The question is at which biaxial strain in the (100) plane the band gap of CdSiAs2 (I-42d) reaches 1.05 eV, within 0.01 eV. I answer it with r2SCAN+rVV10 calculations in VASP 6.6.1. I relaxed the crystal structures beforehand with HSE06, a different method from the one behind these values. Keep in mind that the setup allows -1, 0, +1 and +2 % and nothing else.

At 0 %, the first run comes out at 1.07 eV. The value lies above the target. To find the direction, I add a run at +2 %, which gives 0.94 eV.

The target sits between what 0 % and +2 % give. I run +1 %, between them, which gives 1.01 eV. Although 1.05 eV falls between the results for the neighbouring settings 0 % and +1 %, neither of them comes within the tolerance, so the search ends without a match. Of the two, 0 % comes closest with 1.07 eV, and interpolating linearly between them puts the target near +0.3 %.